### Pressure as a handle on the width of the top valence band of GaN (wurtzite)

Which pressure gives GaN (wurtzite) a width of the top valence band of 2.89 eV, within 0.02 eV? Calculations with PBEsol in the unnamed code will tell us. Before guessing, remember that the setting can only be -2, -1, 0, 1.8, 4.2, 9, 15, 18, 30 and 60 GPa, because those are the runs we are able to do.

We start at −2 GPa and get 2.78 eV.

Look at where we started: an end of the range, and the value was already too low. Only one direction is left, so we go to 1.8 GPa, which gives 2.85 eV.

A straight line through the last two runs hits the target at about 4.0 GPa. The nearest available setting is 4.2 GPa, and there we get 2.89 eV.

Close enough to 2.89 eV, and the search ends after three runs.